# The strain along [001] under uniaxial stress that gives SrLi2TaNbO7 (I4mm) a chosen volume per atom

The target is a volume per atom of 12.34 Å³ for SrLi2TaNbO7 (I4mm), with a tolerance of 0.01 Å³. The setting varied is the strain along [001] under uniaxial stress. Each run uses MACE-MPA-0 in MACE 0.3.16. Calculations could be carried out at -3, -2, -1 and 0 % and at no other settings.

Run one is at 0 %, with a result of 12.41 Å³. The value obtained so far is too high. Since stretching a crystal usually gives it more volume, the search moves to -1 %. This run gives 12.34 Å³. The result falls within the tolerance. In total, the search took two runs.